For Cd2PbTe2Se (Imm2), the aim was to find the pressure at which the minimum direct gap came to 1.47 eV, to within 0.01 eV. This was done by calculations with r2SCAN, using VASP. Calculations could be performed at 0, 2, 4 and 6 GPa, and at these settings alone.

The search began at 0 GPa, where the value came out at 1.42 eV. A value that was too low came from the first run, which had used the outermost setting. This left settings on a single side, and the run with 2 GPa that came next gave 1.48 eV. This met the target: at 2 GPa, the value was 1.48 eV, after two runs in all. Interpolating between the runs, exactly 1.47 eV would have been reached at about 1.67 GPa.